The aim is to identify, among 12 crystals that contain indium, a crystal with a minimum direct gap of 0.506 eV within 0.070 eV, calculating the minimum direct gap of one candidate after another with PBEsol+D3(BJ) in Quantum ESPRESSO. Structural relaxation was done separately, with PBEsol, prior to the calculations reported here.

What is known beforehand is the mean atomic mass of each candidate, as given below.

```
candidate     structure  mean atomic mass (u)
InP         zinc blende                    73
AlGaInAs3          P3m1                    73
AlGaInSb3            Cm                    96
AlGaInP3           P3m1                    51
Al2GaIn3P6         P3m1                    54
InAlN2             P3m1                    42
Ga2InN3          Cmc2_1                    49
AlGa2InO6            Cm                    38
AlGaInN3           P3m1                    42
AlGaInP3             Cm                    51
InHO2            Pmn2_1                    37
InGaZnO4            R3m                    45
```

The choice is guided by earlier results for crystals that contain indium, in which the minimum direct gap mostly falls as the mean atomic mass rises.

The first candidate is AlGaInP3 (Cm), with a calculated minimum direct gap of 1.572 eV.

That is too high, so a crystal with a higher mean atomic mass is chosen next: InP, whose mean atomic mass is 73 u. It gives 0.545 eV.

With this the result falls inside the tolerance, which identifies the crystal that was looked for.